Searching crystals of space group Pm that contain nitrogen for a target band gap

This search looks for a band gap of 3.93 eV, within 0.10 eV, among 11 crystals of space group Pm that contain nitrogen. Each candidate is calculated in turn with AM05 in VASP 6.6.1. The crystal structures were relaxed beforehand with PBEsol. The mean atomic mass is already known for every candidate, as listed below.

| candidate | mean atomic mass (u) |
|---|---|
| Ge2SiN4 | 32.77 |
| YAlGa2N4 | 38.92 |
| YAl4Ga4InN10 | 36.53 |
| Ga2In2AsN3 | 60.75 |
| Ga2In2As3N | 75.98 |
| HfGeSn4N8 | 59.86 |
| Si5GeN8 | 23.22 |
| Si3Ge3N8 | 29.59 |
| Lu4AlGaIn4N10 | 69.80 |
| Sc4AlGaIn4N10 | 43.79 |
| AlGa2BAs2N2 | 44.39 |

In earlier results for crystals of space group Pm that contain nitrogen, a higher mean atomic mass usually accompanies a smaller band gap. Candidates are chosen with this in mind.

Ga2In2As3N is calculated first. The result is 0.00 eV. The result is too low. We therefore pick a crystal with a lower mean atomic mass: Si3Ge3N8, at 29.59 u. It gives 3.22 eV. Since the value is below the target, we try Si5GeN8, with a lower mean atomic mass of 23.22 u. This gives 3.98 eV. The search is complete after three runs, as this crystal meets the target within the tolerance.